This section searches for the share of Te replaced by S at which Bi2Te3 (single layer) has an electron affinity of 5.378 eV, within 0.030 eV. The runs use PBE+D3(BJ) in GPAW 26.7.0. All structures were first relaxed with PBE, and these relaxed structures were used here. At present, the runs are limited to 0, 33.3, 50, 83.3 and 100 %.

The search opens with a run at 83.3 %, which gives 5.290 eV. This is too low, and one run does not show which way to go, so a second run follows at 33.3 %. It gives 4.846 eV. A linear estimate from the previous two runs gives about 93 %. Next comes 100 %, the nearest available setting, with 5.374 eV. With the target of 5.378 eV met within the tolerance, the search ends.